Target: a band gap of 1.743 eV, within 0.100 eV, among 16 crystals of space group Pmc2_1 that contain oxygen. Each candidate is calculated separately with PBEsol in GPAW 26.7.0.

The candidates and their formation energy, taken from earlier calculations:

```
candidate   formation energy (eV/atom)
BaSc2ZrO6                      −3.3701
AlCdNO                         −1.2989
VWO5                           −2.1340
ZnAlNO                         −1.5124
AlCoNO                         −1.0502
CrMoO6                         −1.7370
HfVO4                          −2.7828
La4Se3SO2                      −2.6023
ZrHfO4                         −3.3392
Ca2AgBiO4                      −1.7222
Mg2AgBiO4                      −1.4911
ZrTiO4                         −3.1796
BaSrHf2O6                      −3.3951
Mg3FeSi2O8                     −2.5325
ZnCdGeO4                       −1.4515
MgAlNO                         −1.9694
```

Trend for crystals of space group Pmc2_1 that contain oxygen from earlier results: higher formation energy, mostly smaller band gap. The search follows this trend. Run 1: ZnCdGeO4, band gap 0.961 eV. The value is below the target. The next candidate, MgAlNO, has a lower formation energy (−1.9694 eV/atom) and gives 2.759 eV. The straight line through the two latest results reaches the target near a formation energy of −1.6767 eV/atom. The nearest candidate left is Ca2AgBiO4, at −1.7222 eV/atom, which gives 0.000 eV. Linear estimate from the last two points: target at a formation energy of about −1.8784 eV/atom. Closest remaining candidate: CrMoO6, at −1.7370 eV/atom. Result: 1.793 eV. With a deviation from 1.743 eV inside the tolerance, this crystal is the one sought.